The mean nearest-neighbour distance of WMo3N4 (P-3m1) as a function of biaxial strain in the (0001) plane

At which biaxial strain in the (0001) plane does WMo3N4 (P-3m1) reach a mean nearest-neighbour distance of 2.1406 Å, within 0.0010 Å? We answer this with PET-OMAD-S calculations in UPET 0.3.1. Runs can only be done at -2, -1, 0, +1 and +2 %.

First, at −1 %: 2.1454 Å. It is known that stretching a crystal usually moves its atoms apart. As the current value is too high, the search moves to −2 % and obtains 2.1405 Å. This lies within the tolerance of the target, so the search ends after two runs. For exactly 2.1406 Å, interpolation between runs suggests about −1.98 %.